The mean nearest-neighbour distance of Zr2Te2SeS (P3m1) as a function of shear strain between [11-20] and [1-100], with a search for a target value

The question is which shear strain between [11-20] and [1-100] brings the mean nearest-neighbour distance of Zr2Te2SeS (P3m1) to 2.699 Å within 0.001 Å. I calculate this with PBE+D3(BJ) in VASP. Runs were possible only at 0, +2.25, +4.5 and +6.75 %, so the answer is limited to these settings.

I start at 0 %, which gives 2.708 Å. At the extreme setting used first, the computed value is too high. The remaining settings lie on a single side, and +2.25 % is taken next. It gives 2.701 Å. The last step helped but not enough, so I go on to +4.5 %, which gives 2.695 Å. No setting meets the tolerance. The target of 2.699 Å lies between the results for +2.25 % and +4.5 %, which are neighbours, but neither is close enough. The closest is +2.25 % with 2.701 Å, and a straight line between the two results reaches the target at about +3.0 %.